**Finding the share of W replaced by Nb that gives W2SeS3 (single layer) a set lattice parameter a**

The task: find the share of W replaced by Nb that gives W2SeS3 (single layer) a lattice parameter a of 3.2371 Å, within 0.0070 Å. We calculate with PET-OMAD-S in UPET. We restrict the search to the settings we can compute, which are 0, 25, 50, 75 and 100 %.

Run one uses 75 % and yields 3.2937 Å. This is above the target. We do not yet know the direction, so a second run at 100 % follows. It yields 3.3286 Å. The linear estimate from the last two runs is about 34 %. The nearest setting we can use is 25 %. The result is 3.2109 Å. We draw a straight line through the last two results. It hits the target near 42 %. We run at 50 %, the closest setting, and get 3.2415 Å. This is close enough. We end the search here.